Finding the biaxial strain in the (0001) plane that gives Y2Sc3In2N7 (R3m) a desired mean nearest-neighbour distance

At which biaxial strain in the (0001) plane does the mean nearest-neighbour distance of Y2Sc3In2N7 (R3m) come to 2.311 Å, within a tolerance of 0.001 Å? To answer this, a series of PET-OMat-S+D3(BJ) calculations was run in UPET 0.3.1. Calculations are available only at -1, -0.5, 0, +0.5 and +1 %, so the answer can be given only in terms of these settings.

The first setting tried is 0 %, which gives 2.300 Å.
The present value is too low. Given that stretching a crystal usually moves its atoms apart, the appropriate step is towards +1 %, and the run at that setting returned 2.311 Å.
The search concludes at +1 % with a value of 2.311 Å, meeting the target of 2.311 Å after two runs.